We want the lattice parameter a of NbMo (Cmmm) to come to 3.182 Å, within 0.003 Å, by changing the pressure. Calculations with PBEsol in SIESTA 5.4.2 show when it does. Only the settings 0, 4, 8 and 16 GPa are available for runs.

We start at 8 GPa and get 3.166 Å. Because pressure usually shortens the lattice parameters, a value that is too low points to 0 GPa. That run gives 3.201 Å. From the last two runs, a linear estimate puts the target at about 4.3 GPa. At 4 GPa, the nearest available setting, the result is 3.183 Å. That is close enough to 3.182 Å, so we stop.